For FeCo2Ni5 (Pm), we look for the share of Ni replaced by Pd that gives a lattice parameter b of 2.64 Å (within 0.01 Å). Calculations with MACE-MPA-0 in MACE will tell us. The answer must come from the settings we can actually run. Those are 0, 40, 60, 80 and 100 %, and only those.

Run one, at 100 %, gives 2.75 Å.

The first run sat at the edge of the available settings. Its result was too high, so every remaining candidate lies on one side. We try 60 % and get 2.68 Å.

Draw a straight line through the last two runs. It reaches the target at about 37 %. The nearest available setting is 40 %. It gives 2.63 Å.

That does it. The setting 40 % gives 2.63 Å, which meets the target of 2.64 Å, after three runs.